At which biaxial strain in the (001) plane does the mean nearest-neighbour distance of NiIrRu2Si8 (P2/m) come to 2.3740 Å, within 0.0004 Å? r2SCAN calculations in VASP 6.6.1 were used to find out. The available runs covered -1, -0.5, 0, +0.5 and +1 %, and nothing in between or beyond.

The starting point was +0.5 %. The result was 2.3761 Å. It was known that stretching a crystal usually moves its atoms apart. As the current value was too high, the search moved to 0 %, which gave 2.3737 Å. That value lay within the tolerance, and the search was closed. For reference, interpolating between the runs gave about +0.063 % for exactly 2.3740 Å.